## A prescribed band gap for HgTe (zinc blende) and the thickness of a film with (110) faces required to reach it

The thickness of a film with (110) faces at which the band gap of HgTe (zinc blende) attains 1.316 eV, to within 0.040 eV, is to be determined. For this purpose, calculations are carried out with PBEsol using GPAW. The settings open to calculation are restricted to 4.6, 6.9, 9.2 and 11.5 Å.

The starting point is 9.2 Å, for which 0.650 eV is found.

The value obtained is too low. To establish which way to go, a further run is carried out at 6.9 Å, which yields 0.781 eV.

The direction of the last step was correct, but its size was too small. At 4.6 Å, further along, 1.324 eV is obtained.

This is within the tolerance, and the search ends.